For Ti3Co3SiGe2 (P-6), a density of 6.687 g/cm³ is wanted, within 0.005 g/cm³. The strain along [1-100] under uniaxial stress that gives it is found from MACE-MPA-0 calculations in MACE. Available settings: 0, +1.2, +2.4 and +3.6 %. No other settings can be run.

A first run at +1.2 % gives 6.700 g/cm³. +2.4 % is chosen next. The reason is that the current value is too high and stretching a crystal usually lowers its density. The run at +2.4 % gives 6.673 g/cm³. Between +1.2 % and +2.4 %, no further settings are available. The target of 6.687 g/cm³ falls between their results, but neither is within the tolerance. The closer value, 6.700 g/cm³, is given by +1.2 %. By a straight line between the two results, the target would be reached at about +1.8 %.